At which strain along [100] under uniaxial stress does the volume per atom of Al2Ru (Fddd) reach 13.93 Å³, within 0.02 Å³? Calculations with PBEsol in GPAW answer this. Only a discrete set of settings can be examined here, namely -2, -1, 0, +1 and +2 %.

At 0 %, the starting point, the result is 13.76 Å³. The value so far is too low. Since stretching a crystal usually gives it more volume, the next setting lies on the side that corrects this, and it is +2 %. It gives 13.92 Å³. With this result inside the tolerance, the search is complete. It took two runs.